This search uses MN15-L in VASP to find the biaxial strain in the (0001) plane at which ZnGeO3 (R-3) reaches a band gap of 3.48 eV within 0.04 eV. The structures themselves come from an earlier relaxation with r2SCAN, not from the method used for the properties. The calculations can only be run at the following settings: -2.4, -1.2, 0, +1.2 and +2.4 %.

A first run at 0 % returns 3.38 eV. The result lies below the target, but from a single run the right direction is unknown. A run at +2.4 % gives 2.97 eV.

We stepped the wrong way. Going the other way, to -1.2 %, gives 3.56 eV. The target of 3.48 eV falls between the results of the neighbouring settings -1.2 % and 0 %. Because neither result is within the tolerance and there is nothing in between to try, the search ends here. The closest result, 3.56 eV, comes from -1.2 %. A straight-line estimate between the two gives about -0.7 %.